# Looking for a target change in volume per atom among bismuth-doped crystals

Here's the question. We have 10 bismuth-doped crystals. Which one has a change in volume per atom of 0.9 %, within 0.1 %? We calculate the change in volume per atom with MACE-MPA-0 in MACE 0.3.16, one candidate at a time.

Here is what earlier calculations give for the distance to the site's neighbours of each candidate.

```
candidate  crystal structure                      defect  mean distance to neighbours (Å)
Si3Ge3N8                  Cc  Bi-doped, cell of 28 atoms                           2.1526
LaYAl2O6                 R32  Bi-doped, cell of 40 atoms                           2.3622
Mg2ZnCdO4                R3m  Bi-doped, cell of 32 atoms                           2.4606
MgZnCdTe3               P3m1  Bi-doped, cell of 36 atoms                           2.8748
Ba2ZrO4               I4/mmm  Bi-doped, cell of 35 atoms                           2.2394
CaLa2SnO6                R-3  Bi-doped, cell of 40 atoms                           2.2913
FeSb3                   Im-3  Bi-doped, cell of 32 atoms                           2.6219
Mg2GeSnO6                 R3  Bi-doped, cell of 40 atoms                           2.1686
GeSn                    P3m1  Bi-doped, cell of 24 atoms                           2.9105
CaCu2O3                 Pmmn  Bi-doped, cell of 48 atoms                           2.4009
```

Here is a useful trend. Among bismuth-doped crystals, when the distance to the site's neighbours is larger, the change in volume per atom is mostly smaller. Earlier results show this. We follow it. We start with Bi-doped CaCu2O3. Its change in volume per atom comes out at 0.7 %. Too low. So next we want a smaller distance to the site's neighbours. That's Bi-doped LaYAl2O6, at 2.3622 Å. It gives 0.9 %. That is close enough to 0.9 %. We are done after two runs.